The target was a longitudinal speed of sound of 5.3 km/s, within 0.1 km/s, among 13 crystals of space group Immm that contain oxygen. Calculations used SevenNet-0 in SevenNet, one candidate at a time.

Each candidate's volume per atom, as obtained in earlier calculations, is given in the following table.

```
candidate  volume per atom (Å³)
Sr2MnO3                   15.69
NbVSn2O8                  12.12
LuTa2AlO8                 11.80
ZrHf3O8                   12.87
HfSi2GeO8                  9.66
Y2TaP3O                   20.26
Y2TaAs3O                  21.69
Mg4CdO5                   10.53
TaNbAl2O8                 10.63
TiRu2GeO8                 10.63
Li2Ag2SO                  18.04
TiNbV2O8                  11.02
VSn3O8                    12.00
```

The search drew on earlier results for crystals of space group Immm that contain oxygen, in which a larger volume per atom mostly coincided with a lower longitudinal speed of sound.

1. The first calculation, for ZrHf3O8, returned 6.2 km/s.
2. Too high. A larger volume per atom was sought, and Sr2MnO3, at 15.69 Å³, gave 5.2 km/s.

It matched 5.3 km/s within the tolerance, which identified it as the crystal looked for. The search took two runs.